**A search among crystals that contain niobium for a given density of states near the Fermi level**

A density of states near the Fermi level of 0.472 states/eV per atom, within 0.010 states/eV per atom, is to be found among 10 crystals that contain niobium. Calculations with TPSS in VASP are carried out for one candidate at a time. The geometries had been obtained in advance by relaxation with PBEsol.

For all candidates the mean atomic mass is known in advance. The values are given in the following table.

```
candidate                  mean atomic mass (u)
Ta3Nb2C5 (C2/m)                              79
Ta2Nb2Si3Ge (Pm)                             88
SrNbO3 (cubic perovskite)                    46
Sr2TiNbO6 (P4/mmm)                           41
NbN (rock salt)                              53
ZrNbPb2O6 (P4mm)                             69
Sr2NbSnO6 (P4/mmm)                           48
Nb2W3 (C2/m)                                147
NbO2 (I4_1/amd)                              42
NbAgP2 (R-3m)                                66
```

In earlier results for crystals that contain niobium, the density of states near the Fermi level mostly rises with the mean atomic mass, a higher mean atomic mass going with a higher density of states near the Fermi level. This trend guides the selection.

1. The calculation is first performed for NbAgP2, yielding a density of states near the Fermi level of 0.363 states/eV per atom.
2. To raise the result, a crystal with a higher mean atomic mass is required, and Ta2Nb2Si3Ge, with 88 u, is selected. It gives 0.393 states/eV per atom.
3. A linear estimate from the last two results puts the target at a mean atomic mass of about 146 u. The closest remaining candidate is Nb2W3 (147 u), for which 0.479 states/eV per atom is obtained.

This crystal is therefore the one that was sought, and the search ends.